# Control of the lattice parameter c of Zr2Co2SbP (R3m) by pressure

Using GPAW with PBE, we search for the pressure that brings the lattice parameter c of Zr2Co2SbP (R3m) to 20.404 Å within 0.010 Å. Calculations are available only at 0, 1.5, 3 and 4.5 GPa.

Starting at 4.5 GPa gives 20.346 Å.

The value is too low. Since pressure usually shortens the lattice parameters, the next setting is 3 GPa, which gives 20.406 Å.

This satisfies the tolerance, and the search is complete after two runs.

Interpolation between the runs places exactly 20.404 Å at about 3.05 GPa.